## Searching crystals that contain ruthenium for a chosen density

This search runs through 11 crystals that contain ruthenium, one PBE calculation in VASP at a time, until a density of 11.27 g/cm³, within 0.10 g/cm³, turns up. The following table gives the known mean atomic mass of each candidate.

```json
[
  {"candidate": "KLaRu2O6 (P4/mmm)", "mean atomic mass (u)": 47.61},
  {"candidate": "Al3CoNiRu (P4mm)", "mean atomic mass (u)": 49.94},
  {"candidate": "NiCuRu (I4mm)", "mean atomic mass (u)": 74.44},
  {"candidate": "Al3Ni3Ru2 (Pmm2)", "mean atomic mass (u)": 57.40},
  {"candidate": "Li4Ru3MoP4 (Amm2)", "mean atomic mass (u)": 45.90},
  {"candidate": "NbRu3O8 (Cmmm)", "mean atomic mass (u)": 43.68},
  {"candidate": "Sc2ZrRu3P3 (Amm2)", "mean atomic mass (u)": 64.14},
  {"candidate": "FeCo3Ni3Ru (Pmm2)", "mean atomic mass (u)": 63.72},
  {"candidate": "Ba2VRuO6 (P4/mmm)", "mean atomic mass (u)": 52.27},
  {"candidate": "LiTaRu2 (Heusler)", "mean atomic mass (u)": 97.51},
  {"candidate": "TiRu (CsCl type)", "mean atomic mass (u)": 74.47}
]
```

Earlier results for crystals that contain ruthenium show that those with a higher mean atomic mass mostly have a higher density as well. This trend guides the choice of candidates. The search starts with Li4Ru3MoP4. Its density is 4.89 g/cm³. Too low. We turn to LiTaRu2, whose mean atomic mass is higher at 97.51 u, and obtain 11.34 g/cm³. That matches the target of 11.27 g/cm³, and the search ends after two runs.